The aim is to find, among 9 crystals of three elements, one with a maximum zone-centre phonon frequency without LO shift of 294.8 cm⁻¹ within 20.0 cm⁻¹. Candidates are calculated one by one using PBEsol in CP2K 2026.2.

Values of mean nearest-neighbour distance from earlier calculations are available for all candidates:

```
candidate                  mean nearest-neighbour distance (Å)
AlInTe3 (P6_3/mmc)                                        2.80
SrPbO3 (cubic perovskite)                                 2.33
MoSiC2 (P3m1)                                             1.93
Ni3PbS4 (Pmmm)                                            2.26
Ca3InO (Pm-3m)                                            2.63
TaNbTe8 (P422)                                            2.89
YTaO4 (I-4m2)                                             2.00
KLi2Sb (Heusler)                                          3.11
SiGe2Sn (P-4m2)                                           2.51
```

For crystals of three elements, earlier calculations indicate that a lower maximum zone-centre phonon frequency without LO shift mostly accompanies a larger mean nearest-neighbour distance. The candidates are ranked accordingly.

First, MoSiC2 is calculated, giving 776.6 cm⁻¹. Since the value is too high, TaNbTe8 is tried next because of its larger mean nearest-neighbour distance of 2.89 Å. Its result is 222.0 cm⁻¹. A straight line through the last two results puts the target at a mean nearest-neighbour distance of about 2.76 Å. Of the remaining candidates, AlInTe3 comes closest (2.80 Å), and it gives 304.9 cm⁻¹. This crystal meets the target of 294.8 cm⁻¹, which concludes the search after three runs.